The aim is the biaxial strain in the (001) plane that brings the volume per atom of BN (zinc blende) to 5.798 Å³ within 0.010 Å³. The calculations use PBE in Quantum ESPRESSO 7.5. Calculations are available only at -2.4, -1.6, -0.8 and 0 %.

The calculation at 0 %, the starting point, gives 5.951 Å³.
It is known that stretching a crystal usually gives it more volume. As the result was too high, the search moved to -0.8 % and obtained 5.876 Å³.
Drawing a straight line through the last two results gives about -1.63 % for the target. At -1.6 %, the nearest setting available, the result is 5.801 Å³.
This value falls within the tolerance, and no further runs are needed.